At which biaxial strain in the (0001) plane does the minimum direct gap of GaInN2 (R-3m) come to 0.77 eV? The tolerance is 0.01 eV. To answer this, I ran PBEsol calculations in VASP. Results can be computed for -3, -2, -1 and 0 %, but not for any other setting.

I started at 0 %. This gives 0.61 eV. The first result, taken at the outermost setting, was under the target. The search can only move one way from there, so -1 % followed, giving 0.66 eV. A linear estimate from the last two runs puts the target near -3.2 %. The closest setting I can use is -3 %. The result there is 0.77 eV. This is within the tolerance. The search is complete.